The objective is to find, among 13 crystals that contain gallium, a crystal whose formation energy is -0.17 eV/atom within 0.04 eV/atom. Each candidate is calculated separately with PBEsol in VASP 6.6.1. For each candidate, the volume per atom is already known from previous calculations and is listed below.

| candidate | volume per atom (Å³) |
|---|---|
| GaIn6As5P2 (R3m) | 26.62 |
| Ga6InAs7 (R3m) | 23.46 |
| AlGa3SbAs3 (Pm) | 24.18 |
| Al3GaIn4P8 (P3m1) | 22.72 |
| ScAlGa2P4 (I2_12_12_1) | 21.50 |
| GaSbSe3 (Cc) | 26.74 |
| GaAuAsP (P3m1) | 21.54 |
| Ga3BiAsP (Imm2) | 24.43 |
| La2GaPd2As (Imm2) | 22.33 |
| AlGaIn2Sb4 (P-42m) | 31.67 |
| Al2GaBN4 (I-4) | 9.38 |
| AlGaIn2As4 (Pmm2) | 25.37 |
| Sc5GaAs6 (P4/mmm) | 19.91 |

For crystals that contain gallium, earlier results indicate that the formation energy is mostly higher where the volume per atom is larger. This trend is used to select the next candidate.

The search begins with AlGa3SbAs3. Its formation energy is calculated as -0.27 eV/atom. To raise the result, the next crystal has a larger volume per atom: Ga3BiAsP, at 24.43 Å³. Its calculation gives -0.15 eV/atom. This crystal meets the target of -0.17 eV/atom within the tolerance and is the one sought.